Question: which of 10 crystals that contain germanium has an effective electron mass of 1.14 mₑ, within 0.03 mₑ? The effective electron mass is calculated with optB88-vdW in SIESTA 5.4.2, one candidate at a time. Relaxation of the structures was done earlier with r2SCAN, not with the method used here.

Earlier calculations already provide the band gaps of the candidates, shown here:

```
candidate	structure	band gap (eV)
Si2GeSnO8	P3	3.64
HfGeO3	cubic perovskite	1.46
ZrSi2GeO8	P3	4.80
SiGe2Sn3O12	P2	2.33
Si2GeSn3O12	P2	2.53
HfSi2GeO8	P3	4.80
HfIn4Si2GeO14	Cm	2.39
TiSi2GeO8	P3	4.28
HfGe3O8	P-42m	1.75
Si5GeN8	I-4	3.70
```

The choice is guided by earlier results for crystals that contain germanium: a larger band gap has mostly come with a larger effective electron mass.

First candidate: Si2GeSn3O12, with an effective electron mass of 0.50 mₑ. The result is too low. Next comes Si2GeSnO8, whose band gap is larger (3.64 eV). It gives 1.14 mₑ. The result meets the target of 1.14 mₑ, which ends the search with this crystal.